A minimum direct gap of 1.688 eV is wanted, within 0.100 eV. The candidates are 11 crystals of four elements. Each is calculated in turn, with HSE03 in VASP. For the structures, an earlier relaxation with LDA was used. The candidates are listed below, with their known mean atomic mass.

| candidate | structure | mean atomic mass (u) |
|---|---|---|
| ScGaCu2O4 | P-3m1 | 38 |
| BaAgTeF | P4/nmm | 98 |
| V2ZnCdO7 | C2 | 36 |
| BaLiTeF | P4/nmm | 73 |
| BiSb3Te4S2 | Cm | 115 |
| HgPbTeS | R3m | 142 |
| MgTiBi2O6 | R3 | 59 |
| ZrHf2TiS8 | P-42m | 63 |
| B3AsPN | P3m1 | 25 |
| Al2GaSbP2 | P3m1 | 51 |
| Al3In3Sb5As | P3m1 | 92 |

It has been found for crystals of four elements that, where the mean atomic mass is higher, the minimum direct gap is mostly smaller. This guides the search.

A first calculation is made for Al3In3Sb5As. It gives 0.244 eV. Too low a value is found. Next comes MgTiBi2O6, whose mean atomic mass is lower, at 59 u. The result is 3.722 eV. A straight line through the last two results puts the target at a mean atomic mass of about 78 u. Of the crystals left, BaLiTeF comes nearest, with 73 u. It gives 3.206 eV. The search ends without a match. From the results so far and the search rule, the wanted crystal should have a mean atomic mass between 73 u and 92 u. No untried candidate falls in this range. The closest result was obtained for Al3In3Sb5As, at 0.244 eV.